# Log: band gap of InBiTeS2 (Imm2) as a function of pressure

Using PBE in the unnamed plane-wave code, I vary the pressure until the band gap of InBiTeS2 (Imm2) is 0.43 eV to within 0.04 eV. The settings open to me are 0, 1, 2 and 4 GPa, and nothing else.

I started at 1 GPa and got 1.06 eV.

That is too high, and one run does not tell me which way to go, so I made a second run at 2 GPa. It gives 0.77 eV.

A straight line through the last two runs reaches the target at about 3.2 GPa. The nearest setting available is 4 GPa, which gives 0.43 eV.

Close enough to 0.43 eV. Search done.